Suppose we want the volume per atom of ZrH (P4_2/mmc) to be 12.61 Å³, within 0.01 Å³. At which biaxial strain in the (001) plane does this happen? We find out through calculations with LDA, run in Quantum ESPRESSO. Only -0.8, 0, +0.8 and +1.6 % are available as settings for the runs, and any answer must be chosen from among them.

Our first calculation, at 0 %, yields 12.43 Å³.

With a value that is too low, we can use what physics tells us to pick the next setting. In this case stretching a crystal usually gives it more volume, which points toward +1.6 %, and that setting gives 12.61 Å³.

That result is close enough to the target, 12.61 Å³, and the search ends after two runs.